The task is to find the biaxial strain in the (0001) plane at which MoSe2 (P6_3/mmc) has a volume per atom of 18.936 Å³, to within 0.040 Å³. The calculations use PET-OMat-S+D3(BJ) in UPET 0.3.1. Keep in mind that runs exist only for -3, -2, -1 and 0 %, so the answer must be one of these settings.

Run one is made at 0 %. It gives 19.780 Å³. The value so far is too high. Since stretching a crystal usually gives it more volume, the next setting to try is -2 %, which gives 19.207 Å³. The last two results, joined by a straight line, reach the target at about -2.9 %. Taking the nearest available setting, -3 %, gives 18.926 Å³. That result is close enough to the target of 18.936 Å³, and no further runs are needed.